Which of 17 crystals of two elements had a band gap of 9.29 eV, within 0.30 eV? To find out, we calculated the band gap of one candidate at a time, using LC-ωPBE in VASP. Before these calculations, the crystal structures had been relaxed with r2SCAN. Before starting, we collected the known mean atomic mass of each candidate in a table.

<table>
<tr><th>candidate</th><th>mean atomic mass (u)</th></tr>
<tr><td>BaO (rock salt)</td><td>76.66</td></tr>
<tr><td>SiC (P6_3mc)</td><td>20.05</td></tr>
<tr><td>AuP2 (P2_1/c)</td><td>86.31</td></tr>
<tr><td>SiSe2 (I-42d)</td><td>62.01</td></tr>
<tr><td>SiGe (zinc blende)</td><td>50.36</td></tr>
<tr><td>SnS (Pnma)</td><td>75.38</td></tr>
<tr><td>SiSn (zinc blende)</td><td>73.40</td></tr>
<tr><td>ZnTe (zinc blende)</td><td>96.49</td></tr>
<tr><td>HgTe (zinc blende)</td><td>164.09</td></tr>
<tr><td>SiC (R3m)</td><td>20.05</td></tr>
<tr><td>SnO2 (rutile)</td><td>50.24</td></tr>
<tr><td>AlN (rock salt)</td><td>20.49</td></tr>
<tr><td>AgP2 (P2_1/c)</td><td>56.61</td></tr>
<tr><td>MgO (rock salt)</td><td>20.15</td></tr>
<tr><td>TiO2 (rutile)</td><td>26.62</td></tr>
<tr><td>Cu3N (ReO3 type)</td><td>51.16</td></tr>
<tr><td>SiC (zinc blende)</td><td>20.05</td></tr>
</table>

We used a trend seen in earlier results for crystals of two elements: those with a higher mean atomic mass mostly had a smaller band gap. This guided which candidate we picked.

We started with SiGe. Its band gap was 5.30 eV.

We were below the target. Following the rule of thumb, we tried SiC (R3m), whose mean atomic mass of 20.05 u is lower. The result was 9.34 eV.

Since this matched the target of 9.29 eV closely enough, we had found the crystal we wanted.